Calculations with PBEsol in VASP 6.6.1 were used to find at which strain along [0001] under uniaxial stress the volume per atom of VFeC (P3m1) came to 9.787 Å³, within 0.007 Å³. The settings open to the runs were limited to -0.8, 0, +0.8 and +1.6 %.

The starting point was +1.6 %, where the value came out as 9.879 Å³. The value so far was too high. Since stretching a crystal usually gives it more volume, the next run used +0.8 %, which gave 9.843 Å³. A straight line through the last two runs reached the target at about −0.44 %. The nearest available setting was −0.8 %, which gave 9.775 Å³. With the target between the values at −0.8 % and +0.8 %, the next setting was 0 %, which gave 9.808 Å³. The search closed with no setting inside the tolerance. The results for −0.8 % and 0 %, two neighbouring settings, lay on either side of 9.787 Å³. Of these, −0.8 % was closer, giving 9.775 Å³. A linear estimate put the target at roughly −0.51 %.